### How the strain along [100] under uniaxial stress sets the minimum direct gap of Al2SbAs (P-4m2)

Calculations with r2SCAN, run in VASP 6.6.1, are used to find the strain along [100] under uniaxial stress that brings the minimum direct gap of Al2SbAs (P-4m2) to 1.00 eV, allowing 0.01 eV either way. Only certain settings are open to the calculations here, namely -3, -2, -1 and 0 %.

The opening run is made at 0 % and returns 1.05 eV. The search began at an extreme setting, and the result came out too high. That leaves settings on one side only. Trying -2 % next gives 0.93 eV. The linear estimate from the two latest runs is about -0.8 %. Running at -1 %, the nearest possible setting, gives 1.00 eV. That lies within the tolerance, and no further runs are needed.